# Searching crystals of space group P3m1 that contain arsenic for a wanted minimum direct gap

The task: among 10 crystals of space group P3m1 that contain arsenic, find one whose minimum direct gap is 1.139 eV, within 0.090 eV. We run r2SCAN in GPAW for one crystal at a time. We did not relax the structures with the same method. That step was done with PBE.

For each candidate we already know the mean atomic mass. The table lists it.

| candidate | mean atomic mass (u) |
|---|---|
| Al3AsP2 | 36 |
| AlIn2As3 | 80 |
| Al2AsP | 40 |
| AlGa5As6 | 69 |
| Al3As2P | 44 |
| Al2GaSb2As | 74 |
| Ga2AsP | 61 |
| GaAlAs2 | 62 |
| In2AsP | 84 |
| GaIn2As2P | 80 |

Among crystals of space group P3m1 that contain arsenic, a higher mean atomic mass mostly goes with a smaller minimum direct gap, according to earlier results. That helps us pick the next candidate. Our first calculation is for Al3AsP2. It gives 2.812 eV. We are above the target. So we look for a higher mean atomic mass. AlGa5As6, at 69 u, gives 0.812 eV. A linear estimate through the last two points gives a mean atomic mass of about 64 u. Among the remaining crystals, GaAlAs2 is nearest (62 u). We get 1.102 eV. The calculation for GaAlAs2 gives 1.102 eV, which meets the target. The search took three runs.